For AlN (rock salt), the share of N replaced by As giving a lattice parameter a of 5.3014 Å within 0.0600 Å is located with r2SCAN calculations in GPAW. Calculations are available only at 0, 25, 50, 75 and 100 %.

The calculation at 25 % comes first and gives 4.4445 Å. Too low, but with one run the direction is unknown. A second run at 0 % gives 4.0450 Å.

A straight line through the last two runs reaches the target at about 79 %. The nearest available setting, 75 %, gives 5.0422 Å. From a straight line through the last two results, the target lies at about 94 %. We run at 100 %, the nearest setting available, and obtain 5.2640 Å. This lies within tolerance, so the search stops after four runs.